Locating the shear strain between [0001] and [11-20] that yields a desired mean nearest-neighbour distance for InTlS2 (R-3m)

Using GPAW with PBEsol, we search for the shear strain between [0001] and [11-20] that brings the mean nearest-neighbour distance of InTlS2 (R-3m) to 2.7227 Å within 0.0030 Å. Calculations are available only at 0, +2.25, +4.5 and +6.75 %.

At +2.25 %, the initial calculation yields 2.7441 Å. This is too high, and one run does not show which direction lowers it. A second run at 0 % gives 2.7642 Å.

A straight line through the last two runs reaches the target at about +4.6 %. The nearest available setting, +4.5 %, gives 2.7238 Å. The result is close enough to the target of 2.7227 Å, so no further runs are needed.

Below, the runs appear in the order in which they were made.

```
strain (%)  mean nearest-neighbour distance (Å)
2.25                                     2.7441
0                                        2.7642
4.5                                      2.7238
```